The task is to bring the mean nearest-neighbour distance of Hf3WO8 (P-4m2) to 2.0736 Å, within 0.0008 Å, by changing the share of Hf replaced by Zr. Each run is a PBEsol calculation in the unnamed code. The available settings are 0, 33.3, 66.7 and 100 %. Runs at any other setting are not possible.

The first setting is 33.3 %. It gives 2.0777 Å.
This lies above the target. A second run at 0 % shows the direction. It gives 2.0733 Å.
The result lies within the tolerance of the target value. We stop.
If we interpolate between the runs, we get 2.0736 Å exactly at about 2.3 %.